Target: a lattice parameter a of 7.5517 Å, within 0.0600 Å, among 10 crystals of space group R3 that contain sulfur. Candidates are computed one by one using SevenNet-l3i5 in SevenNet.

Known values of the mean atomic mass for the candidates:

```
candidate    mean atomic mass (u)
Al3GaIn4S12                 49.73
CoNi2SO6                    30.44
Li2NbBiS6                   50.81
Li2NbSbS6                   42.09
Cd6Se5S                     91.78
MgTiSb2S6                   50.81
Zn6Se5S                     68.27
LiTi2SbS6                   41.68
Na2Ta2S3O3                  55.21
Hg6Se5S                    135.87
```

For crystals of space group R3 that contain sulfur, earlier results mostly pair a higher mean atomic mass with a larger lattice parameter a, and this guides the search.

1. The first candidate is Al3GaIn4S12, with a lattice parameter a of 6.3994 Å.
2. Too low. Next is Cd6Se5S, with the higher mean atomic mass of 91.78 u, giving 7.5508 Å.

This lies close enough to the target of 7.5517 Å, which makes this crystal the answer.